# Volume per atom of LaCuO2 (R-3m) versus biaxial strain in the (0001) plane: search for a target value

The volume per atom of LaCuO2 (R-3m) should reach 17.864 Å³, within 0.050 Å³. The biaxial strain in the (0001) plane needed for this is found by rev-vdW-DF2 calculations in CP2K. Calculations are available only at -2.4, -1.2, 0, +1.2 and +2.4 %.

A first run at +2.4 % gives 18.971 Å³. The result so far is too high. The search continues on the side indicated by the fact that stretching a crystal usually gives it more volume, with 0 % giving 18.431 Å³. A straight line through the last two runs reaches the target at about −2.5 %. The nearest available setting, −2.4 %, gives 17.888 Å³. This lies within the tolerance, and the search is complete.